For Pt2Si (I4/mmm), the pressure is sought at which the change in volume per atom equals -2.4 % to within 0.1 %. The calculations employ r2SCAN and were run in the unnamed code. It should be noted that results can be obtained only at 2, 4, 6 and 8 GPa.

The initial run was made at 4 GPa and produced -1.7 %.

To determine the direction of change, given that the value is too high, a second run was made at 2 GPa. It produced -0.9 %.

A linear estimate from the last two results places the target at about 5.8 GPa. The run was made at 6 GPa, the closest setting available, and yielded -2.5 %.

The result is within the tolerance, so no further runs are required.

The table below gives the complete record of runs, arranged in the order in which they were made.

```
pressure (GPa)  change in volume (%)
4                               -1.7
2                               -0.9
6                               -2.5
```